A density of states near the Fermi level to order: choosing from crystals of space group P3m1

Among 10 crystals of space group P3m1, I looked for a density of states near the Fermi level of 0.39 states/eV per atom to within 0.03 states/eV per atom, calculating one candidate at a time with PBEsol in VASP. Before choosing, it helps to look at the volume per atom of the candidates, which earlier calculations have already supplied. The table below gathers them.

| candidate | volume per atom (Å³) |
|---|---|
| HfTaWN3 | 10.57 |
| FeNiPBr | 14.26 |
| AlCuPt2 | 14.00 |
| NbVC | 12.25 |
| CdGeN2 | 13.45 |
| In3Ni2Au2Sn3 | 20.49 |
| LiCuO2 | 9.43 |
| FeCuSbAs | 16.05 |
| Co5Ni2Cu | 10.49 |
| TiSiGeC | 15.74 |

In earlier results for crystals of space group P3m1, a larger volume per atom is mostly paired with a lower density of states near the Fermi level. I used that pattern to decide which candidate to try. I began with TiSiGeC and got 0.14 states/eV per atom. The result is below the target, so I picked AlCuPt2, whose volume per atom is smaller at 14.00 Å³. It gives 0.38 states/eV per atom. With this, the search is over: this crystal is the one I was after.